Picking one of the films with (10-10) faces by its net spin moment per atom

Which of 9 films with (10-10) faces has a net spin moment per atom of 1.698 μB, within 0.040 μB? To find out, I calculated the net spin moment per atom for one candidate at a time. I used PBEsol in GPAW. The crystal structures had been relaxed with PBE before these calculations. For each candidate, the density of states near the Fermi level is already known from earlier work. The table shows these values.

```
candidate           crystal structure                     film  DOS within 0.2 eV of the Fermi level (states/eV per atom)
Mn3Bi2P(10-10)                      –   11 Å, P at the surface                                                        0.5
MnSb(10-10)                 NiAs type                    7.1 Å                                                        0.6
Co(10-10)                         hcp                    8.6 Å                                                        1.0
CoCu(10-10)                 NiAs type                    8.6 Å                                                        1.0
MnBi(10-10)                 NiAs type                    3.7 Å                                                        0.5
Nb3Mn3As4P2(10-10)                  –    9 Å, P at the surface                                                        0.8
AlCo(10-10)                      R-3m                    3.9 Å                                                        1.0
NbMnAs2(10-10)                      –   9 Å, As at the surface                                                        0.8
Co4Rh(10-10)                        –  11 Å, Rh at the surface                                                        1.0
```

The choice of candidate follows earlier results. For films with (10-10) faces, the net spin moment per atom mostly falls as the density of states near the Fermi level rises.

I started with MnBi(10-10). The calculation gives 1.816 μB. This is too high. The next choice is MnSb(10-10), which has a higher density of states near the Fermi level of 0.6 states/eV per atom. Its result is 1.731 μB. This crystal meets the target. No further candidates need to be checked.